### Finding the pressure at which ZrPbSeO2 (P4/mmm) reaches a set minimum direct gap

Using PBE0 in VASP, runs at several settings of pressure are made until the minimum direct gap of ZrPbSeO2 (P4/mmm) lies within 0.010 eV of 2.140 eV. The crystal structures were relaxed beforehand with another method, PBEsol. Results can be obtained for 0, 3, 6 and 12 GPa, and for no other settings.

The first run, at 0 GPa, gives 2.270 eV.

At the outermost setting the value was already too high. The remaining settings therefore all lie on one side, and 3 GPa comes next, giving 2.207 eV.

Drawing a straight line through the last two results puts the target at about 6.2 GPa, so 6 GPa is run next and gives 2.145 eV.

The search therefore ends here, after three runs, with a result close enough to 2.140 eV.

The table below collects every run from the steps above, in the order they were carried out.

| pressure (GPa) | minimum direct gap (eV) |
|---|---|
| 0 | 2.270 |
| 3 | 2.207 |
| 6 | 2.145 |